## Choice of biaxial strain in the (0001) plane for a required density in TaNbWC3 (P3m1)

For TaNbWC3 (P3m1), which biaxial strain in the (0001) plane gives a density of 12.735 g/cm³ within 0.010 g/cm³? Calculations with r2SCAN in VASP answer this. Runs are possible at -1.5, -1, -0.5 and 0 % only.

At 0 %, the first calculation gives 12.510 g/cm³.
The value so far is too low. Since stretching a crystal usually lowers its density, the next setting is −0.5 %. It gives 12.582 g/cm³.
By a straight line through the last two results, the target lies at about −1.56 %. Closest setting: −1.5 %. It gives 12.729 g/cm³.
That meets the target of 12.735 g/cm³ within the tolerance. No further runs are needed.